## Which of the crystals that contain silicon comes closest to the target phonon-limited resistivity at 300 K

Our aim was to identify, among 13 crystals that contain silicon, a crystal with a phonon-limited resistivity at 300 K of 13 μΩ cm to within 2 μΩ cm. Each candidate's phonon-limited resistivity at 300 K was calculated in turn with r2SCAN in the unnamed plane-wave code. Earlier calculations have already given the Drude plasma energy for every candidate, and these values are collected in the following table.

```
candidate              Drude plasma energy (eV)
VMoSi4 (C2/m)                              3.65
TaSi2 (Cmcm)                               4.60
V3WSi2 (Fmm2)                              3.52
CoSi2 (fluorite)                           6.55
ScSi2 (Cmcm)                               5.44
TiMoSi (Fmmm)                              3.58
Ir3Si2 (P-3m1)                             6.54
HfNbSi (Ima2)                              3.83
Ru2SiGe (P4/mmm)                           5.88
TiNbSi4 (Amm2)                             3.96
PtRhSi (half-Heusler)                      7.17
TiVSi (P4/nmm)                             3.96
TaSiAs (P4/nmm)                            2.74
```

Within crystals that contain silicon, earlier results show the Drude plasma energy and the phonon-limited resistivity at 300 K moving in opposite directions for the most part, with a higher Drude plasma energy mostly meaning a lower phonon-limited resistivity at 300 K, and this informed the order of the search. The first candidate was Ir3Si2, whose phonon-limited resistivity at 300 K came out as 4 μΩ cm. With the value below the target, we moved to Ru2SiGe, whose Drude plasma energy of 5.88 eV is lower, and found 5 μΩ cm. This is too low, so we turned next to a crystal with a lower Drude plasma energy, namely ScSi2, whose Drude plasma energy is 5.44 eV. It gave 17 μΩ cm. No crystal matching the target of 13 μΩ cm was found. According to the rule that steered the search and the values computed so far, the wanted crystal would have a Drude plasma energy somewhere between 5.44 eV and 5.88 eV, and the untried candidates all lie outside this window. The result closest to it was ScSi2's, at 17 μΩ cm, after three runs in all.